This entry records the search for a crystal, among 9 crystals that contain yttrium, with a mean nearest-neighbour distance of 2.479 Å, within 0.030 Å. The mean nearest-neighbour distance is calculated with PET-OMat-S in UPET, one candidate at a time. The mean atomic mass of each candidate is already known and is listed below.

```
candidate    structure  mean atomic mass (u)
Y2Sc5GaN8       P4/mmm                 36.52
GdY               R-3m                123.08
YCo6Ge6         P6/mmm                 67.56
YTiO3             P3m1                 36.95
YSc5N6            C2/m                 33.14
TbYGa4          P6/mmm                 87.79
LiYO2           P2_1/c                 31.96
YSc2Ga2InN6         Cm                 43.09
LuYAl2O6         I-42m                 41.38
```

Previous results for crystals that contain yttrium suggest that the mean nearest-neighbour distance is mostly larger when the mean atomic mass is higher, and the candidates are chosen accordingly.

1. The first candidate is GdY, whose mean nearest-neighbour distance comes out as 3.582 Å.
2. Too high, so YSc2Ga2InN6 is tried next, with a lower mean atomic mass of 43.09 u. Its result is 2.197 Å.
3. The straight line defined by the last two results meets the target at a mean atomic mass of approximately 59.38 u. The next calculation is therefore for YCo6Ge6, whose mean atomic mass of 67.56 u is the closest available, and it gives 2.465 Å.

This is close enough to the target of 2.479 Å, and the search concludes with this crystal after three runs.